Goal: among 15 sheets that contain sulfur, find one with an ionisation energy of 5.6 eV within 0.1 eV. The ionisation energy is computed with PBE+D3(BJ) in Quantum ESPRESSO 7.5 for one candidate after another.

For each candidate, the band gap is known from earlier calculations:

| candidate | form | band gap (eV) |
|---|---|---|
| AgSO3F | single layer | 2.35 |
| In2S3 | 3 layers | 0.69 |
| GeSn3S8 | 2 layers | 1.13 |
| SiSn3S8 | single layer | 1.21 |
| SiS2 | 2 layers | 3.20 |
| Bi2S2O | single layer | 0.96 |
| In3Se2S | 2 layers | 1.18 |
| BiSbS2I2 | 2 layers | 1.63 |
| SnS2 | parallel, S over Sn | 1.34 |
| Bi2Se2S | parallel, Se over S | 0.54 |
| CaBiS2F | single layer | 0.79 |
| GeSnS4 | 2 layers | 0.86 |
| Sb4Te4SeS | 2 layers | 0.44 |
| GeS2 | 3 layers | 1.18 |
| Bi4Te3S3 | single layer | 0.49 |

For sheets that contain sulfur, earlier results link a larger band gap to a higher ionisation energy in most cases. That guided which candidate I took. First run: SnS2, giving 6.7 eV. The value lies above the target, which points to a smaller band gap. The next candidate is Sb4Te4SeS, with 0.44 eV, and it yields 4.7 eV. From the last two runs, a straight line reaches the target at a band gap of about 0.84 eV. I took GeSnS4 (0.86 eV), the nearest one left, and got 6.5 eV. A straight line through the last two points gives a target band gap of roughly 0.65 eV. Among those left, In2S3 is closest at 0.69 eV, and its result is 6.7 eV. The rule of thumb fails for In2S3, whose result is further from the target. I note that band gap is not decisive and go on. Since the result is above the target, I picked a crystal with a smaller band gap: Bi4Te3S3, at 0.49 eV. It gives 5.4 eV. The straight line through the last two results meets the target near a band gap of 0.52 eV, so I ran Bi2Se2S, whose band gap of 0.54 eV is the closest left. It gives 5.6 eV. This is the crystal I was looking for, so the search ends here.